The question was at which thickness of a film with (111) faces the density of states near the Fermi level of Al3Co (Cu3Au type) reaches 0.478 states/eV per atom, within 0.010 states/eV per atom. It was answered by calculations with PBE in VASP. The crystal structures had been relaxed with PBEsol before these calculations were made. Runs can only be carried out at the following settings: 6.5, 8.7, 10.9 and 13 Å.

The first run, at 6.5 Å, gave 0.651 states/eV per atom. Since the first run already used an extreme setting and its value came out too high, the search could only continue in one direction. The next run was made at 10.9 Å, which gave 0.475 states/eV per atom. The target of 0.478 states/eV per atom is met within the tolerance, so no further runs were needed.